The question is at which thickness of a film with (010) faces the minimum direct gap of Zn4SeS3 (Cm) reaches 2.17 eV, within 0.03 eV. Calculations with PBE in Quantum ESPRESSO answer it. No runs can be made at settings other than 3.9, 5.9, 7.8 and 9.8 Å.

At 3.9 Å, the first run gives 2.71 eV. Run 1 used the outermost setting. The value was above the target. Settings past this end do not exist. The search therefore continues inward with 5.9 Å. This run gives 2.28 eV. The last change helped but fell short. The next setting, 9.8 Å, lies further in the same direction. It gives 2.16 eV. The target of 2.17 eV is met within the tolerance. The search stops here.